At what pressure does the lattice parameter c of TiWSeS3 (P3m1) reach 11.4151 Å, within 0.0300 Å? We answer this with rev-vdW-DF2 calculations in VASP 6.6.1. Calculations can only be run at the following settings: 0, 1.5, 3, 4.5 and 6 GPa.

At 0 GPa the result is 11.9466 Å. Pressure usually shortens the lattice parameters, as is well established. With the value too high, the search moves to 1.5 GPa and obtains 11.7146 Å. A straight line through the last two runs reaches the target at about 3.4 GPa. The nearest available setting is 3 GPa, which gives 11.5503 Å. Drawing a straight line through the last two results suggests about 4.2 GPa. The nearest setting we can use is 4.5 GPa, giving 11.4251 Å. That falls within the tolerance, which ends the search after four runs.